Using r2SCAN+SOC in the unnamed code, we calculate the volume per atom of 12 crystals that contain lithium one at a time until one reaches 9.118 Å³, within 0.600 Å³.

For each candidate, the mean atomic mass is known in advance, as the following table shows.

| candidate | mean atomic mass (u) |
|---|---|
| LiAuS (P6_3/mmc) | 78.7 |
| Li7TaO6 (R3) | 23.3 |
| Li3Bi (I4/mmm) | 57.4 |
| Li2AuP (P6_3/mmc) | 60.5 |
| LiInTe2 (R-3m) | 94.2 |
| LiTi2BiO6 (R3) | 40.8 |
| Li7NbO6 (R3) | 17.0 |
| LiAu (CsCl type) | 102.0 |
| Li2HgBi (F-43m) | 105.9 |
| CaLiSn (P-6m2) | 55.2 |
| Li2AgBi (F-43m) | 82.7 |
| LiBi (P4/mmm) | 108.0 |

Among crystals that contain lithium, a higher mean atomic mass has mostly gone together with a larger volume per atom in earlier results. This trend, which we apply only within crystals that contain lithium, guides our choice.

LiAu is calculated first, and its volume per atom is 14.511 Å³. The value is too high. A lower mean atomic mass should help, so we take LiAuS, whose mean atomic mass is 78.7 u, and obtain 18.128 Å³. The result for LiAuS moved away from the target, against the rule of thumb, so the mean atomic mass is not all that counts. The search continues nonetheless. Since the result is above the target, we turn to a crystal with a lower mean atomic mass, namely LiTi2BiO6 (40.8 u). It gives 11.476 Å³. On a straight line through the last two points, the target corresponds to a mean atomic mass of about 27.4 u. We therefore take Li7TaO6, whose mean atomic mass of 23.3 u is the closest left, and obtain 9.140 Å³. We have therefore found the crystal in question and can stop here.